## Share of Cl replaced by F and the density of NaCl (rock salt)

The task is to find the share of Cl replaced by F at which the density of NaCl (rock salt) reaches 2.8 g/cm³, within 0.1 g/cm³. PBE+D3(BJ) calculations in GPAW provide the answer. The available runs cover 0, 25, 50, 75 and 100 % and no settings in between.

Starting at 0 %, the result is 2.2 g/cm³. The first run takes the outermost setting and undershoots the target. With settings available on one side only, 50 % comes next and produces 2.4 g/cm³. Progress is in the right direction but insufficient, so we push on to 75 %. This gives 2.5 g/cm³. The step helps but does not reach the target. The next run, at 100 %, gives 2.8 g/cm³. This is close enough to 2.8 g/cm³ to meet the tolerance, so no further runs follow.